The aim is to find, among 14 crystals that contain barium, a crystal whose Debye temperature equals 182.18 K to within 10.00 K. Candidates are evaluated successively by MACE-MPA-0 calculations with MACE 0.3.16.

The table below lists the previously known mean atomic mass of each candidate.

| candidate | mean atomic mass (u) |
|---|---|
| Ba2CaHf3O9 (P4/mmm) | 66 |
| BaAgBi (P6_3/mmc) | 151 |
| KBa3Ru2O9 (P6_3/mmc) | 53 |
| BaCaRu2O6 (P4/mmm) | 48 |
| BaSr2Ti2SnO9 (P3m1) | 45 |
| Ba3Hf2SnO9 (P4/mmm) | 69 |
| BaSr3Sb2O (I4mm) | 94 |
| BaCaZr2O6 (Cmcm) | 46 |
| BaNbPO2 (P4/mmm) | 59 |
| BaTe (rock salt) | 132 |
| BaPbSO6 (F-43m) | 53 |
| BaPbSO2 (P4/mmm) | 82 |
| BaNa3Sr2P3 (Amm2) | 53 |
| Ba2ZnHgO4 (P4/mmm) | 76 |

The choice of the next candidate is informed by earlier results for crystals that contain barium, in which the Debye temperature tends to be lower where the mean atomic mass is higher.

The search starts with Ba2ZnHgO4, which gives 237.68 K. This result is too high, so a crystal with a higher mean atomic mass is chosen next: BaSr3Sb2O, with a mean atomic mass of 94 u. It gives 234.47 K. The result being too high, the search proceeds to BaTe, whose mean atomic mass of 132 u is higher. It returns 182.21 K. This identifies the crystal sought, and no further candidates need to be examined.